### Searching point defects in crystals that contain gallium for a crystal with a given defect formation energy

Target: a defect formation energy of 1.214 eV, within 0.100 eV, among 9 point defects in crystals that contain gallium. Each candidate is calculated with r2SCAN in VASP, one after the other. Earlier calculations provide the maximum shift of a host atom for the candidates as follows.

| candidate | crystal structure | defect | max. shift of a host atom (Å) |
|---|---|---|---|
| GaCd2AgSe4 | Pmn2_1 | Ag vacancy, cell of 31 atoms | 0.244 |
| GaBSb2 | R3m | Sb-on-Ga antisite, cell of 28 atoms | 0.738 |
| GaBN2 | P3m1 | N vacancy (next to 3 B and 1 Ga), cell of 35 atoms | 0.429 |
| Ga6Sb3As2P | Cm | Ga vacancy (site 6 of 6), cell of 23 atoms | 0.543 |
| GaIn2Te3 | P-3m1 | Te-on-In antisite, cell of 24 atoms | 0.100 |
| Ga2In3As5 | R3m | Ga-on-In antisite (site 2 of 3), cell of 30 atoms | 0.169 |
| AlGaCu | half-Heusler | Cu-on-Ga antisite, cell of 24 atoms | 0.070 |
| Al2Ga2InN5 | R3m | N vacancy (next to 3 Ga and 1 In), cell of 29 atoms | 0.240 |
| Ga2PN | P3m1 | P vacancy (site 1 of 2), cell of 31 atoms | 0.501 |

In point defects in crystals that contain gallium, the defect formation energy is mostly higher when the maximum shift of a host atom is larger, as earlier results show. The search uses this trend to pick candidates.

The search starts with the N vacancy in Al2Ga2InN5, which gives 3.554 eV. The result is too high, so the next candidate has a smaller maximum shift of a host atom: the Te-on-In antisite in GaIn2Te3, with 0.100 Å. It gives 1.269 eV. That is within the tolerance, which ends the search with this crystal.